# Search over biaxial strain in the (10-10) plane for a target density in GaS (R-3m)

This search looks for the biaxial strain in the (10-10) plane that brings the density of GaS (R-3m) to 4.038 g/cm³ within 0.010 g/cm³. All runs use r2SCAN+D3(BJ) in VASP. Only the settings -2, -1, 0, +1 and +2 % were available for the runs.

The first run, at 0 %, gives 3.930 g/cm³.

The value so far is too low. Since stretching a crystal usually lowers its density, the next setting is −2 %, which gives 4.063 g/cm³.

Between −2 % and 0 % the value crosses the target. The next run, at −1 %, gives 3.997 g/cm³.

The search ends without a match. Settings −2 % and −1 % are neighbours and their results bracket 4.038 g/cm³, yet both fall outside the tolerance. Of the two, −2 % comes closest at 4.063 g/cm³. Linear interpolation puts the target at about −1.6 %.